The question here is which of 10 crystals of space group P2_1/m has a formation energy of −0.4865 eV/atom, within 0.0500 eV/atom. The formation energy is calculated one candidate at a time with rev-vdW-DF2 in VASP 6.6.1. The mean nearest-neighbour distance of each candidate is already known from earlier calculations and is listed in the table below.

| candidate | mean nearest-neighbour distance (Å) |
|---|---|
| SnPb2O3 | 2.26 |
| MoTeO6 | 1.84 |
| Pb3SO6 | 1.88 |
| SnTeSe | 2.82 |
| Sn2SeS | 2.70 |
| ReWTe4 | 2.72 |
| PdSeO3 | 1.81 |
| SbAsS2I2 | 2.62 |
| Ge3SnSe4 | 2.67 |
| HfS2 | 2.56 |

The choice of candidates was guided by a trend seen in earlier results for crystals of space group P2_1/m: those with a larger mean nearest-neighbour distance mostly have a higher formation energy.

The first calculation is for HfS2 and gives −1.6859 eV/atom. The result lies below the target, so SnTeSe is tried next, as its mean nearest-neighbour distance is larger (2.82 Å). It gives −0.2315 eV/atom. The last two results give a straight line. The target lies at a mean nearest-neighbour distance of about 2.77 Å. Of the candidates left, ReWTe4 is closest (2.72 Å). It gives −0.0107 eV/atom. With ReWTe4, the value moved away from the target instead of closer, which shows that the mean nearest-neighbour distance does not decide everything. The search therefore continues. Since the result is above the target, a crystal with a smaller mean nearest-neighbour distance is chosen next. This is SbAsS2I2, whose mean nearest-neighbour distance is 2.62 Å, and it gives −0.4574 eV/atom. This matches the target of −0.4865 eV/atom within the tolerance, so the search among the crystals ends here.